We look for a crystal with a band gap of 1.37 eV, within 0.10 eV. There are 13 crystals of 5 elements to choose from. Each candidate is calculated on its own, with PBEsol in GPAW. We already know the formation energy of every candidate from earlier calculations:

```
candidate       structure  formation energy (eV/atom)
MgHgGeSnO6             R3                      −1.668
ZrHfTeSeS2             C2                      −0.935
CaZrSnPbO6          F-43m                      −2.356
Al3Ga5Te2Se2S4         P1                      −0.515
Rb2Ti2Au2PN3         Fmm2                      −0.423
ScZr3HfAlN2          P3m1                      −1.086
Cs2SnPbIBr5          Pmmm                      −1.340
Ti2TaNbV4Si8         Amm2                      −0.433
GaInCd4Ag2Se8        Amm2                      −0.473
Al3B3SbP2N3          P31m                      −0.604
TiTaNbVSe8            P-1                      −0.749
CsPbIBrCl            Pmmm                      −1.368
Y4HfTi2SnO14         C2/m                      −3.283
```

Among crystals of 5 elements, the band gap is mostly smaller where the formation energy is higher. This is known from earlier results. We choose candidates with it in mind.

The first candidate is ScZr3HfAlN2. The calculation gives 0.00 eV. This falls short. We try CaZrSnPbO6, with a lower formation energy of −2.356 eV/atom. It gives 3.22 eV. A straight line through the last two results reaches the target at a formation energy of about −1.626 eV/atom. The nearest remaining candidate is MgHgGeSnO6, with −1.668 eV/atom. We get 1.33 eV. The search ends here, after three runs. This is the crystal we looked for.